The goal is to find, among 12 crystals that contain oxygen, one with a volume per atom of 13.139 Å³ to within 0.300 Å³. We compute the volume per atom candidate by candidate, using MACE-MPA-0 in MACE.

For every candidate, we already know the mean atomic mass, listed here:

```
candidate               mean atomic mass (u)
Li2TeO4 (Cmcm)                          29.4
ScGa2In3Cu6O12 (P-31m)                  45.9
LaTaO4 (P2_1/c)                         64.0
BaMoO4 (I4_1/a)                         49.5
NbSbO4 (Cmmm)                           46.4
Hf4SnO10 (C2/m)                         66.2
BaSr2Zr3O9 (Cmmm)                       48.7
HfSi2GeO8 (Pm)                          36.3
WSi3O8 (Pmm2)                           33.0
Rb3K3Ag2O2 (Pmmm)                       62.1
Mg2ZnO3 (Immm)                          27.0
BaSrHfTiO6 (P4mm)                       54.7
```

Earlier results for crystals that contain oxygen show that those with a higher mean atomic mass mostly have a larger volume per atom, so we use that to choose.

The search opens with NbSbO4, with a volume per atom of 14.016 Å³. The result exceeds the target, and the search turns to a lower mean atomic mass. The choice is ScGa2In3Cu6O12, at 45.9 u, which yields 13.184 Å³. So this is the crystal we were looking for.